Question: which share of Se replaced by S gives Bi2Sb2Te3Se3 (single layer) a mean nearest-neighbour distance of 2.92 Å, to within 0.01 Å? Runs with GPAW at the PBE level settle it. No setting other than 0, 33.3, 66.7 and 100 % can be run.

A first calculation at 33.3 % yields 2.87 Å.
That is too low, and one run does not show which way to go, so a second run follows at 0 %. It gives 2.92 Å.
That is within tolerance, so no further run is needed. The search took two runs.